Among 8 crystals of space group I-42m that contain sulfur, one with a linear thermal expansion coefficient at 300 K of 8.7 ×10⁻⁶/K to within 0.2 ×10⁻⁶/K was sought. Candidates were calculated one at a time with PBEsol in VASP.

Listed below is the formation energy for each candidate, as known from earlier calculations.

| candidate | formation energy (eV/atom) |
|---|---|
| Cu2HgSiS4 | -0.4399 |
| Hf4Si3GeS4 | -1.2447 |
| ZnAg2SnS4 | -0.3791 |
| ZnCu2GeS4 | -0.4862 |
| Pt4TeS3 | -0.3029 |
| Cu2ZnSnS4 | -0.4866 |
| Hf4SiGe3S4 | -1.2005 |
| Li2ZnSnS4 | -0.8991 |

In earlier results for crystals of space group I-42m that contain sulfur, a higher formation energy usually came with a smaller linear thermal expansion coefficient at 300 K. Candidates were selected with this in mind. To begin, ZnAg2SnS4 is taken, giving a linear thermal expansion coefficient at 300 K of 4.1 ×10⁻⁶/K. Since the value is below the target, the next choice is Hf4SiGe3S4, whose formation energy is lower at -1.2005 eV/atom. The result is 8.7 ×10⁻⁶/K. The search thus ends with this crystal, which meets the target within the tolerance.